A target effective electron mass among crystals of space group Amm2

Which of the 11 crystals of space group Amm2 has an effective electron mass of 0.23 mₑ, within 0.03 mₑ, is found by calculating candidates in turn with r2SCAN in VASP 6.6.1. The structures used here are those relaxed with PBE.

For each candidate, the minimum direct gap is already available from previous calculations:

```
candidate   minimum direct gap (eV)
PbZrO3                          3.3
Zn3CdS4                         2.1
ZrGeO3                          3.4
Zn3CdO4                         0.6
NaLaHf2S6                       1.8
HfGeO3                          3.4
Ba2SrTi3O9                      3.0
KScSn2O6                        2.3
Zn3CdSe4                        1.4
KScZr2O6                        4.2
Zn3CdTe4                        1.3
```

Among crystals of space group Amm2, a larger minimum direct gap has mostly gone with a larger effective electron mass in earlier results. The search uses this as a guide.

1. First candidate: ZrGeO3, with 0.58 mₑ.
2. The value is above the target. The next candidate, KScSn2O6, has a smaller minimum direct gap of 2.3 eV and yields 0.24 mₑ.

The tolerance is met, and the search ends with this crystal.